The aim is to find the pressure at which the lattice parameter a of Al2GaIn4P7 (R3m) reaches 4.0702 Å, within 0.0020 Å. Calculations with GFN1-xTB in tblite are used. Calculations are available only at 0, 0.5, 1 and 2 GPa.

The run at 0 GPa comes first and gives 4.0890 Å. The value so far is too high. Since pressure usually shortens the lattice parameters, the next setting is 0.5 GPa, which gives 4.0794 Å. By linear estimate from the last two runs, the target lies at about 0.98 GPa. The run at 1 GPa, the nearest setting available, gives 4.0698 Å. This satisfies the target within tolerance, and the search ends.

All runs so far, in chronological order:

```
pressure (GPa),a (Å)
0,4.0890
0.5,4.0794
1,4.0698
```